## Finding the strain along [0001] under uniaxial stress that gives W4Se5S3 (P3m1) a desired density

At which strain along [0001] under uniaxial stress does the density of W4Se5S3 (P3m1) come to 8.491 g/cm³, within a tolerance of 0.009 g/cm³? To answer this, a series of rev-vdW-DF2 calculations was run in VASP. Calculations are available only at 0, +0.75, +1.5 and +2.25 %, so the answer can be given only in terms of these settings.

The first setting tried is +1.5 %, which gives 8.546 g/cm³.

The value obtained so far is too high, and since stretching a crystal usually lowers its density, the next run was placed at +2.25 %, which gave 8.487 g/cm³. With this value inside the tolerance, the search is complete, having taken two runs in total.